The search covers 16 crystals that contain germanium, looking for a maximum zone-centre phonon frequency without LO shift of 291 cm⁻¹ within 20 cm⁻¹, and each candidate is calculated individually with PBE in GPAW 26.7.0.

Earlier calculations already give the volume per atom for every candidate, as listed here:

| candidate | volume per atom (Å³) |
|---|---|
| Si2Ge (P-3m1) | 21.540 |
| Ge3Sn (P6_3mc) | 26.896 |
| ZrTiGe2O6 (P4/mmm) | 12.914 |
| TiGe2SnO6 (P4/mmm) | 12.463 |
| MoGe2 (I4/mmm) | 15.354 |
| Ge7Pb (Amm2) | 26.255 |
| SiGe7 (Pmm2) | 23.469 |
| ZrTiGe2 (Cmmm) | 17.805 |
| ZrTiGe2O6 (Amm2) | 13.779 |
| SiGe2PbO8 (P2) | 10.219 |
| NiRuGe2 (Pmn2_1) | 14.448 |
| Si6GeSn (R3m) | 22.533 |
| GeC (R-3m) | 12.702 |
| Si2GeSn (P-4m2) | 24.899 |
| CdAg2Ge (Heusler) | 19.256 |
| Al2Ge (CdI2 type) | 17.388 |

For crystals that contain germanium, earlier results show that the maximum zone-centre phonon frequency without LO shift is mostly lower where the volume per atom is larger, so the search follows that trend.

The search begins with ZrTiGe2, for which the maximum zone-centre phonon frequency without LO shift is 262 cm⁻¹.

As the result lies below the target, the search continues with Al2Ge, where the volume per atom is smaller at 17.388 Å³, and obtains 280 cm⁻¹.

This is the crystal we were looking for, so the search stops here.